Here the question is which of 11 point defects in crystals that contain barium has a change in volume per atom of 1.146 %, within 0.200 %. To answer it, I calculate the change in volume per atom with r2SCAN+SOC in the unnamed plane-wave code, one crystal at a time.

For each candidate, the distance to the site's neighbours is known from earlier calculations and is given here.

| candidate | crystal structure | defect | mean distance to neighbours (Å) |
|---|---|---|---|
| BaY2O4 | spinel | Rb-doped, cell of 56 atoms | 2.61 |
| BaMoO3 | cubic perovskite | La-doped, cell of 40 atoms | 2.78 |
| BaMgF4 | Cmc2_1 | 6.25% Cl | 2.34 |
| BaTiO3 | P4mm | 12.5% Sr | 2.80 |
| BaCu6As2 | P4/mmm | Ge-doped, cell of 36 atoms | 2.44 |
| Ba3SiO5 | I4/mcm | S-doped, cell of 36 atoms | 2.10 |
| BaGa6Ir | P4/mmm | K-doped, cell of 32 atoms | 3.45 |
| Ba3Al3Ga2 | P6_3/mmc | Li-doped, cell of 32 atoms | 2.69 |
| BaIn2O4 | P2_1/m | Tl-doped, cell of 28 atoms | 2.30 |
| Ba2SiTe4 | P2_1/m | La-doped, cell of 28 atoms | 3.39 |
| BaSi2 | P6/mmm | K-doped, cell of 36 atoms | 3.52 |

Earlier results for point defects in crystals that contain barium show that those with a larger distance to the site's neighbours mostly have a smaller change in volume per atom. I use this to guide my choice.

The first candidate is La-doped BaMoO3. Its change in volume per atom comes out as -0.340 %. That is too low, so I turn to a crystal with a smaller distance to the site's neighbours: Ge-doped BaCu6As2, whose distance to the site's neighbours is 2.44 Å. It gives 0.150 %. The result lies below the target. Next I take Tl-doped BaIn2O4, with a smaller distance to the site's neighbours of 2.30 Å, and obtain 1.065 %. With 1.065 %, Tl-doped BaIn2O4 meets the target of 1.146 %, and the search ends after three runs.